## Finding the biaxial strain in the (010) plane that gives YTaO4 (P2/c) a target density

At which biaxial strain in the (010) plane does the density of YTaO4 (P2/c) reach 7.385 g/cm³, within 0.010 g/cm³? This is answered here by calculations with PBE in the unnamed code. For reference, the available settings are -1, 0, +1 and +2 %, and no others.

Starting at -1 %, the calculation gives 7.417 g/cm³.
So far the result is too high, and stretching a crystal usually lowers its density. The search therefore continues with +1 %, and the value becomes 7.279 g/cm³.
The results at -1 % and +1 % fall on either side of the target. A run at 0 %, in between, gives 7.347 g/cm³.
No setting meets the target of 7.385 g/cm³. The neighbouring settings -1 % and 0 % give results on either side of it, and both fall outside the tolerance. Of these, -1 % comes closest at 7.417 g/cm³. Interpolating linearly, the target would be reached at about -0.5 %.

The following table gathers these runs in the sequence in which they were performed.

```json
[
  {"strain (%)": -1, "density (g/cm³)": 7.417},
  {"strain (%)": 1, "density (g/cm³)": 7.279},
  {"strain (%)": 0, "density (g/cm³)": 7.347}
]
```